**The effective electron mass of crystals that contain niobium and a search for a target value**

There are 12 crystals that contain niobium to choose from, and the one wanted has an effective electron mass of 1.3 mₑ, to within 0.1 mₑ. Its effective electron mass is found by calculations with PBE+D3(BJ) in the unnamed plane-wave code, done for one candidate after another. The band gap of each candidate is already known from earlier calculations and is listed in the table below.

```
candidate   structure  band gap (eV)
NbBiC2         P6_3mc            0.3
NbBr5            I4/m            1.1
Nb2Mo2O11        R-3m            2.2
TaNbBr5Cl3         P1            0.9
NbSbC2            R3m            0.3
NbSbS4            I-4            0.5
NbReMoS6           Cm            0.5
NbInS4            I-4            0.9
NbAsS4            I-4            0.4
ScNbS4            I-4            1.6
Nb2SeS3Br4         Cm            1.1
NbCl5            I4/m            1.7
```

The choice of candidates was guided by a trend seen in earlier results for crystals that contain niobium: those with a larger band gap mostly have a larger effective electron mass.

The first candidate is NbInS4, and its effective electron mass comes out as 0.6 mₑ. This is too low, so the next candidate has a larger band gap: NbCl5, with 1.7 eV. It gives 1.3 mₑ. This is within the tolerance of the target, so this crystal is the one that was looked for.